# Choosing the biaxial strain in the (0001) plane at which Zn2SeS (P3m1) attains a required phonon-limited electron mobility at 300 K in the strained plane

We want the biaxial strain in the (0001) plane at which Zn2SeS (P3m1) has a phonon-limited electron mobility at 300 K in the strained plane of 473 cm²/(V s), within 2 cm²/(V s). To find it, runs are made with PBEsol in Quantum ESPRESSO. For the mobility, the bands were fitted to HSE06 in VASP, and the electron–phonon couplings come from a GGA in Quantum ESPRESSO. Runs are possible at -0.8, 0, +0.8 and +1.6 % and at no other settings.

The first run, at +1.6 %, gives 455 cm²/(V s). With the first run already at an end of the range and its value too low, there was just one direction left to go. Moving that way to +0.8 % gave 472 cm²/(V s). The result falls within the tolerance, so no further runs are needed. In all, two runs were made.